The task here is to pick out, from 10 films with (010) faces that contain germanium, one with a work function of 4.6 eV to within 0.1 eV. The work function is calculated one crystal after another, using r2SCAN in the unnamed code.

We already have the mean nearest-neighbour distance for all candidates from earlier calculations:

| candidate | crystal structure | film | mean nearest-neighbour distance (Å) |
|---|---|---|---|
| Ti2SiGe(010) | C2/m | 3.6 Å | 2.61 |
| W2Si3Ge(010) | Amm2 | 4.6 Å | 2.53 |
| Hf3CoPd2Ge3(010) | Amm2 | 5.9 Å | 2.59 |
| CoNiGe2(010) | Pmn2_1 | 21.3 Å | 2.32 |
| WSiGe(010) | Pmmn | 4.0 Å | 2.56 |
| AuGe2Sn2(010) | – | 12 Å, Ge at the surface | 2.75 |
| GdYGe2(010) | Amm2 | 4.3 Å | 2.73 |
| Ti3CoPd2Ge3(010) | Amm2 | 17.2 Å | 2.49 |
| PtGe(010) | Pnma | 9.2 Å | 2.46 |
| Rh2SiGe(010) | Pmc2_1 | 6.4 Å | 2.31 |

Earlier results for films with (010) faces that contain germanium show that those with a larger mean nearest-neighbour distance mostly have a smaller work function. That guides which candidate to try.

Candidate 1 is GdYGe2(010), with a work function of 3.7 eV. Too low. Going to a smaller mean nearest-neighbour distance, I picked PtGe(010) (2.46 Å), which gives 5.0 eV. A linear estimate from the two most recent results suggests a mean nearest-neighbour distance of approximately 2.54 Å. The nearest remaining candidate is W2Si3Ge(010), with 2.53 Å, which yields 4.5 eV. This result fits, so this crystal is the answer and the search ends.